Ge (P6_3/mmc): which biaxial strain in the (11-20) plane gives a volume per atom of 24.1 Å³, to within 0.1 Å³? Calculations with HSE06 in VASP 6.6.1 should answer this. Only 0, +1.5, +3 and +4.5 % can be run, and nothing else is available.

First run at +1.5 %: 23.5 Å³. The result is too low, and stretching a crystal usually gives it more volume. Moved to +4.5 % accordingly, which gives 24.7 Å³.

From a linear estimate the target lies at about +3.0 %. The run at +3 %, as near as is available, gives 24.1 Å³. Inside the tolerance, so search finished. Total: three runs.